Screening of crystals that contain niobium by formation energy

Among 15 crystals that contain niobium, a crystal with a formation energy within 0.0600 eV/atom of -1.7444 eV/atom is sought. Each candidate is calculated in turn with PET-MAD-S 1.6, using UPET 0.3.1.

For each candidate, the mean nearest-neighbour distance from earlier calculations is given in the table.

\begin{tabular}{lr}
\hline
candidate & mean nearest-neighbour distance (Å) \\
\hline
NbPd3 (I4/mmm) & 2.7531 \\
NbWC2 (P4/mmm) & 2.2085 \\
RbLiNb2Se6 (R32) & 2.6362 \\
Zr2NbC3 (Immm) & 2.2908 \\
TiNb4N5 (Immm) & 2.1570 \\
Zr2HfNbN4 (Cmmm) & 2.2556 \\
NbCu (Cmcm) & 2.5974 \\
Zr3Nb3C2N4 (P4mm) & 2.2254 \\
HfNb3N4 (Pmm2) & 2.2138 \\
TaNb2Ru9 (P4/mmm) & 2.7372 \\
Ti2TaNbSi8 (Pm) & 2.4903 \\
HfNb2C (P6\_3/mmc) & 2.4299 \\
TaNbSbAs (Cm) & 2.6595 \\
TaNbW6Si6Ge2 (Fmm2) & 2.6050 \\
NbMo5 (Cmmm) & 2.7237 \\
\hline
\end{tabular}

The choice is guided by earlier results for crystals that contain niobium, in which a larger mean nearest-neighbour distance mostly coincides with a higher formation energy. For the first candidate, RbLiNb2Se6, the formation energy comes out as -0.8589 eV/atom. The value is too high, so we turn to Zr2HfNbN4, whose mean nearest-neighbour distance is smaller at 2.2556 Å. Its result is -1.7503 eV/atom. This crystal satisfies the tolerance and is the one looked for, and the search concludes after two runs.